# Dependence of the minimum direct gap of CdSnF6 (R-3) on biaxial strain in the (0001) plane

Calculations with PBE0, carried out in VASP 6.6.1, are used to find the biaxial strain in the (0001) plane that brings the minimum direct gap of CdSnF6 (R-3) to 6.64 eV, within 0.01 eV. The crystal structures had been relaxed with PBE before these calculations. The data cover the settings 0, +1.5, +3 and +4.5 % and no others.

The first run, at 0 %, gives 6.73 eV. Too high a value at the very first setting, which lies at one end of the range, leaves settings on one side only. Of these, +1.5 % is tried next and gives 6.70 eV. On a straight line through the previous two results the target falls at about +4.5 %. Running at +4.5 %, the nearest setting, gives 6.64 eV. That result meets the target of 6.64 eV within the tolerance, so no further runs are needed.